The aim is to find the strain along [001] under uniaxial stress at which the density of TaW3C2N2 (Cm) reaches 15.47 g/cm³, within 0.01 g/cm³. Calculations with r2SCAN in VASP answer this. Only the settings -1.6, -0.8, 0, +0.8 and +1.6 % are accessible in the calculations.

A first calculation is made at -1.6 %. It yields 15.67 g/cm³. The last result was too high. The correction follows from the fact that stretching a crystal usually lowers its density. The next run was made at 0 %. This gave 15.53 g/cm³.

Following a straight line through the two latest results, the target should lie near +0.69 %. The run is made at +0.8 % and yields 15.47 g/cm³. This value is within the tolerance. The search ends after three runs.